Of 12 crystals that contain potassium, we looked for one with a minimum direct gap of 1.288 eV to within 0.100 eV, calculating the minimum direct gap with PBE+D3(BJ) in VASP 6.6.1 for one candidate at a time. The mean atomic mass was already known for each candidate and is listed below.

| candidate | mean atomic mass (u) |
|---|---|
| KBr (CsCl type) | 59.50 |
| KYI2F2 (R3m) | 69.97 |
| KH2N (P4_2/ncm) | 13.78 |
| K2SrH2Br2 (P4/mmm) | 46.81 |
| KYTaInO6 (P4mm) | 51.98 |
| KNaF2 (R-3m) | 25.02 |
| K4SrSe2F2 (P4/mmm) | 48.88 |
| KYTaBiO6 (P4mm) | 61.39 |
| K4PbCS (R3m) | 58.24 |
| K2Na2Br2O (I4/mmm) | 42.85 |
| K4PbTeC (R3m) | 71.89 |
| KCuH2O2 (C2) | 22.78 |

Earlier results for crystals that contain potassium showed that those with a higher mean atomic mass mostly had a smaller minimum direct gap, and this guided the choice. The first candidate was KCuH2O2, with a minimum direct gap of 2.431 eV. Too high: the next choice was K2Na2Br2O, whose mean atomic mass was higher at 42.85 u. The result was 1.190 eV. With this result the crystal was identified, and the search was complete.